Strain along [010] under uniaxial stress as a control parameter for the volume per atom of Mg2GeSe2O2 (Cm)

Calculations with PET-OMAD-S in UPET 0.3.1 are used to find the strain along [010] under uniaxial stress at which the volume per atom of Mg2GeSe2O2 (Cm) is 19.459 Å³, within 0.040 Å³. Within the present scheme, calculations are possible exclusively at -4.5, -3, -1.5 and 0 %.

The first run, at 0 %, gives 19.988 Å³.

The current value is too high. It is known that stretching a crystal usually gives it more volume. The search therefore moves to -3 %, which yields 19.456 Å³.

This value meets the target of 19.459 Å³ within the tolerance, and no further run is needed.